The target was a Young's modulus of 158 GPa, within 8 GPa. The candidates were 12 crystals that contain germanium. I calculated one at a time, with SevenNet-l3i5 in SevenNet.

From earlier calculations, the candidates have the following formation energies.

\begin{tabular}{lr}
\hline
candidate & formation energy (eV/atom) \\
\hline
W3Si5Ge (Fmm2) & -0.28 \\
Mn2HgIr4Ge (R-3m) & 0.01 \\
Si2GeSnO8 (P2/m) & -2.03 \\
K2Ge2CS (P3m1) & 0.04 \\
Ni6Ru2Si3Ge (Pm) & -0.46 \\
Mn3Ni3Ge2 (R-3m) & -0.17 \\
Li4TaNb3Ge4O20 (Pm) & -2.22 \\
Mg4SiGe2SnO12 (P1) & -2.08 \\
CdGe2Te3 (P-3m1) & -0.14 \\
Ru5Si4Ge (R-3m) & -0.55 \\
Pt4Si3Ge5 (P-43m) & -0.38 \\
Si5Ge6Pb (Cm) & 0.09 \\
\hline
\end{tabular}

Earlier results for crystals that contain germanium show that those with a higher formation energy mostly have a lower Young's modulus. I used that to pick the next candidate. First up was Pt4Si3Ge5. The result was 29 GPa. That falls short. A crystal with a lower formation energy should help, so I ran Si2GeSnO8, whose formation energy is −2.03 eV/atom. It gave 349 GPa. The result was above the target. So I went to a higher formation energy and chose Ni6Ru2Si3Ge (−0.46 eV/atom). That gave 129 GPa. From the last two results, a linear estimate suggests a formation energy of about −0.67 eV/atom. So I ran Ru5Si4Ge, whose formation energy of −0.55 eV/atom is closest. That gave 158 GPa. This one fits, so I stopped here.